**Adjusting the biaxial strain in the (100) plane to set the mean nearest-neighbour distance of Na4BrCl3 (I4/mmm)**

We sought the biaxial strain in the (100) plane at which the mean nearest-neighbour distance of Na4BrCl3 (I4/mmm) reaches 2.830 Å, within 0.001 Å, using PBE calculations in VASP. Runs can be carried out only at -0.75, 0, +0.75 and +1.5 %, with no intermediate settings.

The search starts at +1.5 % with a result of 2.857 Å. So far the value is too high. It is known that stretching a crystal usually moves its atoms apart, and the search therefore continues with +0.75 %, for which we obtain 2.856 Å.

The value approaches the target but does not yet reach it. Going further, to 0 %, gives 2.851 Å. The last step went in the right direction but not far enough, so we continued further to −0.75 %, which gives 2.830 Å. With this result inside the tolerance, the search stops, having taken four runs in total.